A target electron affinity: choosing among films with (100) faces

Which of 13 films with (100) faces has an electron affinity of 2.91 eV, within 0.20 eV? We calculate the electron affinity for one candidate at a time, with PBEsol in CP2K 2026.2. Before these calculations, the structures had been relaxed with a different method, r2SCAN. Each candidate's band gap is known from earlier calculations and is shown below.

| candidate | crystal structure | film | band gap (eV) |
|---|---|---|---|
| MgTaNbO6(100) | P-42_1m | 7.1 Å | 2.79 |
| GaInAs2(100) | Pmn2_1 | 8.3 Å | 1.22 |
| Al2InSb3(100) | I-4m2 | 11.1 Å | 0.46 |
| In2O3(100) | C2/m | 5.8 Å | 0.73 |
| Ba2SnPbO6(100) | I4/m | 8.9 Å | 0.32 |
| BaClF(100) | P4/nmm | 4.4 Å | 5.53 |
| Li2CN2(100) | I4/mmm | 7.3 Å | 3.72 |
| LaCuSeO(100) | P4/nmm | 4.0 Å | 1.15 |
| SrZrO3(100) | Pnma | 8.7 Å | 3.56 |
| Al2B3As5(100) | C2 | 16.5 Å | 0.94 |
| BaSrCa2Sb2O(100) | I4mm | 4.8 Å | 0.88 |
| BaCdSbF(100) | P4/nmm | 4.6 Å | 0.67 |
| Ga5As3P2(100) | Imm2 | 7.9 Å | 1.05 |

Earlier results for films with (100) faces show that those with a larger band gap mostly have a smaller electron affinity. We use this to guide the choice.

The first candidate is BaSrCa2Sb2O(100), with an electron affinity of 1.53 eV. Since the value is too low, the next candidate has a smaller band gap: Ba2SnPbO6(100) with 0.32 eV, giving 5.68 eV. Draw a straight line through the last two results: it reaches the target at a band gap of about 0.69 eV. Among those left, BaCdSbF(100) with 0.67 eV is nearest. Its result is 2.87 eV. This crystal meets the target within the tolerance, and the search ends after three runs.